The task is to find an elastic constant C13 of 11 GPa, within 2 GPa, among 12 crystals that contain lithium. Candidates are calculated one at a time using MACE-MPA-0 in MACE 0.3.16. Earlier calculations already provide the formation energy for every candidate, listed here.

```
candidate       structure  formation energy (eV/atom)
LiCuO2               R-3m                      -1.147
LiZn3B             P6/mmm                       0.238
Li4GaAu2Pb            R3m                      -0.458
LiFe6SiGe3            R3m                      -0.186
Na2Li4InSb           R-3m                      -0.354
LiMgH2             P4/mmm                      -0.065
LiTiSnBiO6             R3                      -2.125
Na3LiNb2Sb2O12         R3                      -2.156
Li5HfAs2N          P4/mmm                      -0.789
LiSiPb           P6_3/mmc                       0.143
LiGdAl3              I4mm                      -0.272
Sr2Li2Mg2O5         P-3m1                      -2.456
```

Earlier results for crystals that contain lithium show that those with a higher formation energy mostly have a lower elastic constant C13. This guides the choice of candidates. The first candidate is Na3LiNb2Sb2O12, and its elastic constant C13 comes out as 78 GPa. The result exceeds the target. We move to a higher formation energy and take LiSiPb (0.143 eV/atom), which yields 10 GPa. With this, the crystal that was looked for is found.